For Sc2Cu2SeS3 (C2), the pressure is varied until the mean nearest-neighbour distance reaches 2.354 Å, within 0.001 Å. Each value comes from PET-MAD-S 1.6 in UPET. Runs are restricted to 0, 0.5, 1 and 1.5 GPa, and no other settings can be requested.

Starting at 0 GPa, the result is 2.360 Å. Pressure usually brings the atoms closer together. With the value so far too high, the search continues at 1 GPa, which yields 2.349 Å. A straight line through the two latest runs hits the target near 0.55 GPa, so the next run is at 0.5 GPa. It gives 2.354 Å. That is close enough to the target of 2.354 Å, and no further runs are needed.